This entry searches for the strain along [010] under uniaxial stress at which the volume per atom of BeSiN2 (Pna2_1) is 8.260 Å³, allowing 0.007 Å³. PET-OMAD-S calculations in UPET 0.3.1 supply the values. Runs are possible only at the following settings: -2.4, -1.6, -0.8 and 0 %.

First run: at 0 %, the value is 8.349 Å³.

So far the result is too high. It is known that stretching a crystal usually gives it more volume. That points to -1.6 % as the next setting, and it gives 8.262 Å³.

With this result inside the tolerance, the search is complete after two runs.